### In search of the right strain along [11-20] under uniaxial stress: the Drude plasma energy of ZrB2 (P6/mmm)

At which strain along [11-20] under uniaxial stress does the Drude plasma energy of ZrB2 (P6/mmm) reach 4.436 eV, within 0.005 eV? Calculations with PBEsol in the unnamed plane-wave code are used to answer this question. Calculations are available only at the following settings: -0.8, 0, +0.8 and +1.6 %.

The search begins at 0 %, where the result is 4.413 eV. This is too low, and a single run does not show which way to go, so a second run is made at +0.8 %. It gives 4.361 eV. The step took the value further from the target, so -0.8 %, on the opposite side, is tried next. It returns 4.434 eV. The value is acceptably close to 4.436 eV, and no further runs are required.